A screen of crystals that contain indium by Fermi velocity

Here the question is which of 12 crystals that contain indium gives a Fermi velocity of 2.611 ×10⁵ m/s. A deviation of 0.300 ×10⁵ m/s is allowed. The Fermi velocity is calculated candidate by candidate, using PBE in GPAW.

We start from known values. Earlier calculations give the mean nearest-neighbour distance of all candidates, listed here.

| candidate | structure | mean nearest-neighbour distance (Å) |
|---|---|---|
| LiIn2Rh | Heusler | 2.826 |
| InIrAs | half-Heusler | 2.699 |
| MnInNi2 | Heusler | 2.620 |
| InAuSb2 | R3m | 2.744 |
| GaInBi2 | P4/mmm | 3.311 |
| InCu | R-3m | 2.795 |
| Li2InPd | F-43m | 2.776 |
| LiInAg2 | Heusler | 2.873 |
| GaInBi2 | R-3m | 3.031 |
| VInSnC | P3m1 | 2.162 |
| InS | rock salt | 2.839 |
| GaInSb2 | R-3m | 2.940 |

For crystals that contain indium, earlier results link two properties. When the mean nearest-neighbour distance is larger, the Fermi velocity is mostly higher. The search follows this trend.

GaInSb2 is calculated first. The result is 8.760 ×10⁵ m/s.

The result is above the target. A crystal with a smaller mean nearest-neighbour distance is needed. VInSnC has a mean nearest-neighbour distance of 2.162 Å, and it gives 2.777 ×10⁵ m/s.

The value lies within the tolerance. The crystal we wanted has been found.